Setting the strain along [11-20] under uniaxial stress to obtain a target uniaxial stress for TaS2 (CdI2 type)

Using VASP 6.6.1 and rev-vdW-DF2, we look for the strain along [11-20] under uniaxial stress at which the calculated uniaxial stress of TaS2 (CdI2 type) equals −3.421 GPa, allowing a deviation of 0.300 GPa. Only -2, -1, +1 and +2 % are available as settings for the runs, and any answer must be chosen from among them.

The first calculation, at +2 %, yields 2.953 GPa. Since the value is too high and more stretching needs more tensile stress, there is no need to test settings on the other side. The next run, at +1 %, produces 1.547 GPa. If we draw a straight line through the two most recent results, it meets the target near −2.5 %. We therefore run at −2 %, the closest setting we can use, and get −3.487 GPa. This meets the target of −3.421 GPa within the tolerance, and the search is complete.